Question: which of 14 crystals of space group C2/m reaches a density of 10.3 g/cm³, within 0.4 g/cm³? Candidates are taken one by one and calculated with r2SCAN in VASP.

The mean atomic mass of each candidate is already known and is listed below.

```
candidate,mean atomic mass (u)
Zr4CN3,52.37
AlGa2Au3O6,71.11
Hf2V2CN3,64.11
Hf2TiWC4,79.59
TiTaAl2C4,41.35
Y2C3N6,27.08
Sc2C3N6,19.09
Cd4TeSeS2,90.04
KHgO,85.23
NaBiO3,55.99
Al4GeO8,23.73
K2BrCl,48.39
MnSbS2Br,64.14
Ta6CN2,125.08
```

Among crystals of space group C2/m, a higher mean atomic mass has mostly gone with a higher density in earlier results. The search uses this to pick candidates.

First calculated: Zr4CN3, giving 7.1 g/cm³. The value falls short, so the next choice is Hf2TiWC4, with a higher mean atomic mass of 79.59 u. It comes out at 11.7 g/cm³. Through the last two results a straight line suggests a mean atomic mass near 71.31 u. AlGa2Au3O6, at 71.11 u, is the nearest of the remaining candidates and gives 10.0 g/cm³. So this crystal meets the target 10.3 g/cm³, and no further candidates need to be checked.